We search 11 point defects in crystals that contain aluminium for one with a maximum gap near the Fermi level of 1.68 eV, give or take 0.05 eV, running PBEsol in VASP for one candidate at a time. The table lists the distance to the site's neighbours of every candidate, taken from earlier calculations.

```
candidate,crystal structure,defect,mean distance to neighbours (Å)
Al2InP3,P3m1,"Cd-doped, −2.4% biaxial strain in the (0001) plane, cell of 24 atoms",2.487
AlSb,zinc blende,"Cd-doped, cell of 54 atoms",2.752
Al5Sb2P3,I-4m2,10% Zn,2.396
AlGaInP3,P3m1,"Hg-doped, cell of 36 atoms",2.516
AlIn2AsP2,I-4m2,"Ge-doped, cell of 30 atoms",2.576
Al2In2Sb3As,Pmm2,"Ti-doped, cell of 32 atoms",2.612
ScAlO3,R3m,"Ti-doped, cell of 35 atoms",2.058
Mg3Al2O6,R3m,"Sb-doped, cell of 44 atoms",2.199
AlGaAsP,Pmm2,"In-doped, cell of 32 atoms",2.557
AlGa2N3,Cmc2_1,"Pb-doped, cell of 24 atoms",2.219
ScTa2AlO8,Imm2,"W-doped, cell of 36 atoms",1.985
```

Earlier results for point defects in crystals that contain aluminium show that those with a larger distance to the site's neighbours mostly have a smaller maximum gap near the Fermi level. This guides the choice of candidates. The calculation for Al5Sb2P3 with 10% Zn, our first pick, gives 0.66 eV. Too low. We pick Ti-doped ScAlO3 with a smaller distance to the site's neighbours of 2.058 Å and obtain 3.15 eV. Linear estimate: a distance to the site's neighbours of about 2.258 Å. Nearest remaining candidate: Pb-doped AlGa2N3 (2.219 Å). Result: 1.36 eV. From the last two results, a straight line places the target at a distance to the site's neighbours of about 2.190 Å. Sb-doped Mg3Al2O6, with 2.199 Å, lies closest and yields 1.71 eV. This is the crystal we want, and the search ends.